### Search over share of Cs replaced by Na for the volume per atom of CsF (rock salt)

At which share of Cs replaced by Na does CsF (rock salt) have a volume per atom of 23.20 Å³? Tolerance 0.50 Å³. Runs use PBEsol in Quantum ESPRESSO 7.5. Settings are limited to 0, 25, 50, 75 and 100 %. Other values cannot be run.

First run at 50 %: 21.50 Å³.

Under the target. A second setting is needed, 0 %. Result is 26.26 Å³.

A line through the last two points hits the target near 32 %. Closest option is 25 %. Got 24.15 Å³.

There is no setting that works. 25 % gives a result on one side of 23.20 Å³, 50 % on the other. Both are outside the tolerance. We keep 25 %, with 24.15 Å³, as the closest. Between the two, a straight line reaches the target at about 34 %.